# Tuning the effective hole mass of Bi2Te2Se (single layer) by strain along the line at right angles to a shortest lattice vector under uniaxial stress

Looking for the strain along the line at right angles to a shortest lattice vector under uniaxial stress that gives Bi2Te2Se (single layer) an effective hole mass of 0.509 mₑ (within 0.010 mₑ). Using PBE in CP2K. The available settings are -2, 0, +1 and +2 %. Nothing in between can be run.

Initial setting 0 %. Got 0.533 mₑ. Too high. Probe at -2 % to find the direction. It gives 0.464 mₑ. -2 % and 0 % are neighbours, and the target of 0.509 mₑ falls between their results. Neither is close enough. The search ends without a match. Best is 0 %, at 0.533 mₑ. Linear interpolation gives about -0.7 % for the target.